Using PBE in SIESTA 5.4.2, we calculate the formation energy of 11 crystals of space group P-6m2 that contain oxygen one by one until a value of −1.60 eV/atom, within 0.04 eV/atom, is found. For each candidate, the volume per atom from earlier calculations is given below.

```
candidate  volume per atom (Å³)
K2SeO                      27.3
Na2TaZnO4                  14.3
Na2NbZnO4                  14.3
Na2VZnO4                   13.3
ZnSnO2                     16.0
AlGaIn2O6                  11.8
ZnCdO2                     14.1
MgCuO2                     11.4
Li2SeO                     14.3
MgZnO2                     11.7
ZnIn2SnO6                  13.4
```

Earlier results for crystals of space group P-6m2 that contain oxygen show that those with a larger volume per atom mostly have a higher formation energy. This guides the choice of candidates.

We start with ZnSnO2, which gives −0.94 eV/atom. The value is too high. We therefore turn to MgCuO2, whose volume per atom is smaller at 11.4 Å³, and obtain −1.59 eV/atom. MgCuO2 gives −1.59 eV/atom, which meets the target, and the search ends.